Searching crystals that contain nitrogen for a chosen density

The aim is to find, among 8 crystals that contain nitrogen, one with a density of 5.19 g/cm³, within 0.08 g/cm³. Candidates are calculated one after another with SevenNet-l3i5 in SevenNet. The mean atomic mass is already known for every candidate:

```
candidate,mean atomic mass (u)
YGaN2 (P-4m2),46.7
Mg2InN (R-3m),44.4
In4AsP2N (R3m),76.3
NbWCN (Pmn2_1),75.7
In2PN (Pmc2_1),68.7
Al3InP2N2 (R3m),35.7
Sc2AlN3 (Cmc2_1),26.5
AlGa2AsN4 (P-42m),37.2
```

In crystals that contain nitrogen, as earlier results show, the density mostly rises with the mean atomic mass: a higher mean atomic mass goes with a higher density. This guides the search. The search starts with AlGa2AsN4, which gives 5.07 g/cm³. That is too low, so the next candidate has a higher mean atomic mass: Mg2InN, with 44.4 u. It gives 4.20 g/cm³. This is against the rule of thumb: Mg2InN lies further from the target. Other factors besides the mean atomic mass matter. The search continues. Since the value is too low, YGaN2 is chosen next for its higher mean atomic mass, 46.7 u. It gives 5.16 g/cm³. This crystal is the one that was looked for, and the search ends after three runs.